I used r2SCAN in GPAW 26.7.0 to find which of 12 crystals of three elements reaches a band gap of 5.434 eV. The tolerance was 0.200 eV, and each run covered one candidate. The geometries come from an earlier relaxation with PBE. That is not the method behind the values here.

Each candidate's mean atomic mass is already available. I list them below.

```json
[
  {"candidate": "CsAlO2 (Fd-3m)", "mean atomic mass (u)": 47.97},
  {"candidate": "GePb3C2 (C222_1)", "mean atomic mass (u)": 119.71},
  {"candidate": "Ga3AlAs4 (P-43m)", "mean atomic mass (u)": 66.98},
  {"candidate": "AlFeCo2 (Heusler)", "mean atomic mass (u)": 50.17},
  {"candidate": "GaIn3Se6 (R3)", "mean atomic mass (u)": 88.80},
  {"candidate": "LaH2Cl (P6/mmm)", "mean atomic mass (u)": 44.09},
  {"candidate": "Ni3PdGe4 (Pm)", "mean atomic mass (u)": 71.63},
  {"candidate": "ZnSiN2 (R3m)", "mean atomic mass (u)": 30.37},
  {"candidate": "VMoH (Cm)", "mean atomic mass (u)": 49.30},
  {"candidate": "AgInTe2 (I-42d)", "mean atomic mass (u)": 119.47},
  {"candidate": "LiAlO2 (P4_12_12)", "mean atomic mass (u)": 16.48},
  {"candidate": "MgSiN2 (Pna2_1)", "mean atomic mass (u)": 20.10}
]
```

I went by a trend seen in earlier results for crystals of three elements. Those with a higher mean atomic mass mostly have a smaller band gap.

I started with GePb3C2, which gives 0.000 eV. That is too low. So the next candidate has a lower mean atomic mass: ZnSiN2, at 30.37 u. It gives 1.006 eV. This falls short. LiAlO2 has a lower mean atomic mass, 16.48 u, so I tried it next. It gives 5.319 eV. This is the one. The search among the crystals stops here.